Below, the biaxial strain in the (0001) plane is varied for ZnS (P6_3mc) until its mean nearest-neighbour distance lies within 0.0005 Å of 2.3365 Å. The calculations were done in VASP 6.6.1 with r2SCAN. Calculations are available only at the following settings: -1.6, -0.8, 0, +0.8 and +1.6 %.

The first run, at 0 %, gives 2.3325 Å. Given that the value is too low and that stretching a crystal usually moves its atoms apart, the appropriate next setting is +0.8 %. It yields 2.3367 Å. With this result the target of 2.3365 Å is met, and the search ends. Between the runs, the value should pass exactly 2.3365 Å at about +0.762 %, judging by interpolation.